Which of 11 crystals of two elements has a minimum direct gap of 2.85 eV, within 0.20 eV? The minimum direct gap is calculated with r2SCAN+SOC in the unnamed code, one candidate at a time.

Earlier calculations give the volume per atom of each candidate, as listed in the table below.

\begin{tabular}{lr}
\hline
candidate & volume per atom (Å³) \\
\hline
In2O3 (R3m) & 13.4 \\
SnS (rock salt) & 24.4 \\
SnO2 (rutile) & 12.1 \\
ZrO2 (P4\_2/nmc) & 11.3 \\
TiO2 (Pbca) & 10.7 \\
BiF3 (Fm-3m) & 11.7 \\
SnO2 (P4\_2/nmc) & 11.4 \\
HfO2 (I4/m) & 14.2 \\
GeO2 (Pbca) & 9.7 \\
GaAs (zinc blende) & 22.7 \\
InP (zinc blende) & 25.7 \\
\hline
\end{tabular}

In crystals of two elements, as earlier results show, the minimum direct gap is mostly smaller where the volume per atom is larger. This points to which candidate to take.

The first candidate is SnO2 (P4_2/nmc), with a minimum direct gap of 1.84 eV.

To bring the value up, we pick a crystal whose volume per atom is smaller: GeO2, at 9.7 Å³. The result is 2.94 eV.

Since this result lies within the tolerance, this crystal is the one sought.